The goal is a formation energy of −2.53 eV/atom, within 0.10 eV/atom, among 13 crystals that contain barium. The candidates are calculated one by one with MACE-MPA-0 in MACE 0.3.16. Earlier calculations already give the volume per atom of each candidate, as listed in the table below.

```
candidate            volume per atom (Å³)
BaCdPt (P-6m2)                     29.482
Ba2Zr7O16 (R-3)                    13.636
BaSeO4 (F-43m)                     18.675
BaLiP (P-62m)                      25.612
BaCaNb2O6 (Fm-3m)                  13.729
BaSrCd4As4 (P-3m1)                 27.415
Ba2TaBiO6 (P4/mmm)                 16.365
Ba2ZrRuO6 (P4/mmm)                 14.492
Ba2ZrTiO6 (P4/mmm)                 14.240
BaMgCd2O4 (P4/mmm)                 15.643
BaSrIn2As2 (Pm)                    31.237
BaSr2Hf3O9 (P-3m1)                 14.422
Ba2CuSb2O6 (I4/mmm)                17.246
```

Since earlier results for crystals that contain barium show that those with a larger volume per atom mostly have a higher formation energy, we let the volume per atom guide which candidate comes next.

For BaSr2Hf3O9, the first candidate, the calculation yields −3.52 eV/atom. Because the result is too low, we choose BaSeO4 next, whose volume per atom of 18.675 Å³ is larger. Its value is −1.65 eV/atom. Fitting a straight line through the two most recent results gives a volume per atom of about 16.674 Å³, and the nearest remaining candidate, Ba2TaBiO6 at 16.365 Å³, yields −2.56 eV/atom. Since the result agrees with the target value, −2.53 eV/atom, within the tolerance, this is the crystal we wanted.